At which pressure does the mean nearest-neighbour distance of TiReMo2Te8 (P-6m2) reach 2.7423 Å, to within 0.0010 Å? Calculations with rev-vdW-DF2 in Quantum ESPRESSO 7.5 answer this. Runs are possible only at 0, 1, 2, 3 and 4 GPa.

Starting at 3 GPa, the value comes out at 2.7239 Å. 1 GPa is tried next because the value so far is too low and pressure usually brings the atoms closer together. The result is 2.7360 Å. On a linear estimate the target lies at about 0.0 GPa. The nearest setting that can be used is 0 GPa. It gives 2.7428 Å. The result is within the tolerance. The search is complete after three runs.

All runs described above, in the order they were made:

```
pressure (GPa)  mean nearest-neighbour distance (Å)
3                                            2.7239
1                                            2.7360
0                                            2.7428
```